To find the biaxial strain in the (0001) plane that gives BaGeF6 (R-3m) a density of 4.74 g/cm³ within 0.01 g/cm³, I ran WC calculations in SIESTA. We can only run the calculations at 0, +0.8, +1.6 and +2.4 %.

Starting at 0 % gives 4.86 g/cm³. The value so far is too high. Since stretching a crystal usually lowers its density, the next run was +1.6 %, which gave 4.74 g/cm³. That is within the tolerance of the target, so the search ends here.